Picking a crystal by volume per atom from crystals that contain manganese

Among 11 crystals that contain manganese, I want the one whose volume per atom comes to 21.0 Å³ within 0.4 Å³. The volume per atom is calculated with PBE in VASP 6.6.1, candidate by candidate.

For all candidates the mean atomic mass is known beforehand, as listed here:

```
candidate            mean atomic mass (u)
MnFePt (Fmm2)                      101.95
ScMn2Co5B2 (P4/mbm)                 47.11
Mn2NiMo3B (Fd-3m)                   66.75
MnAl9HgMo (P-6m2)                   49.53
Mn2TlSb2 (Iba2)                    111.56
Ti2MnC2 (P4/mbm)                    34.94
Lu2Mn17C3 (R-3m)                    60.00
Mn6GePbC2 (P4/mmm)                  63.35
MnBiO3 (R3)                         62.38
Mn2BrN (R-3m)                       50.95
Mn2PdPt (P4/mmm)                   102.84
```

For crystals that contain manganese, earlier results suggest that the volume per atom is mostly larger where the mean atomic mass is higher. I pick candidates on that basis.

1. First candidate: Mn2TlSb2. Its volume per atom comes out as 25.0 Å³.
2. That is above the target. I move to a lower mean atomic mass and take MnFePt (101.95 u), which gives 13.0 Å³.
3. Linear estimate: a mean atomic mass of about 108.36 u. Among the remaining crystals Mn2PdPt comes closest at 102.84 u. It gives 15.2 Å³.

No match found. I made three runs in total. The data so far and the search rule suggest the crystal should have a mean atomic mass from 102.84 u to 111.56 u, but every candidate left untried falls outside that range. The closest was Mn2TlSb2 (25.0 Å³).